**Selection of a crystal by work function from films with (001) faces that contain gold**

The aim was to find which of 16 films with (001) faces that contain gold had a work function of 3.931 eV, within 0.080 eV. The work function was calculated with PBEsol in the unnamed code, one candidate at a time.

The mean nearest-neighbour distance of each candidate was known from earlier calculations and is listed in the table below.

| candidate | crystal structure | film | mean nearest-neighbour distance (Å) |
|---|---|---|---|
| InAu3Sb2(001) | I4/mmm | 8.6 Å | 2.7400 |
| AlInAu(001) | – | 9 Å, In at the surface | 2.7780 |
| Au2Pd(001) | I4/mmm | 6.0 Å | 2.7771 |
| AuSnSb(001) | P2_13 | 13.3 Å | 2.6879 |
| AuO(001) | C2/c | 7.7 Å | 1.9718 |
| AlAuHg(001) | – | 9 Å, Hg at the surface | 2.7980 |
| Y5Sc10Au3Te12(001) | – | 9 Å, Sc at the surface | 2.8360 |
| Ta8Au(001) | I4/mmm | 6.8 Å | 2.7495 |
| Y5In10Au3Te12(001) | – | 9 Å, In at the surface | 2.9031 |
| Y5AuTe4(001) | I4/m | 12.1 Å | 2.9150 |
| AuSn4(001) | Ccce | 9.8 Å | 2.7748 |
| AlAu2(001) | I4/mmm | 8.7 Å | 2.7081 |
| In3Ag2Au2(001) | – | 7 Å, Au at the surface | 2.7257 |
| Gd10Y5Au3Te12(001) | – | 9 Å, Gd at the surface | 2.9287 |
| BeAu(001) | P2_13 | 4.7 Å | 2.3226 |
| AuSn2(001) | Pbca | 5.9 Å | 2.6689 |

Earlier results for films with (001) faces that contain gold had shown that those with a larger mean nearest-neighbour distance mostly had a smaller work function. This guided the choice of candidates.

AuSnSb(001) was calculated first and gave 4.329 eV. A result that high called for a larger mean nearest-neighbour distance. The next candidate, Y5Sc10Au3Te12(001), with a mean nearest-neighbour distance of 2.8360 Å, gave 3.486 eV. A linear estimate through the last two results suggested a mean nearest-neighbour distance near 2.7578 Å. The nearest remaining candidate, Ta8Au(001) at 2.7495 Å, yielded 4.150 eV. A straight line through the last two results put the target at a mean nearest-neighbour distance of about 2.7780 Å. Of the remaining candidates, AlInAu(001) (2.7780 Å) came nearest and gave 3.970 eV. This was the crystal that had been looked for, and the search ended.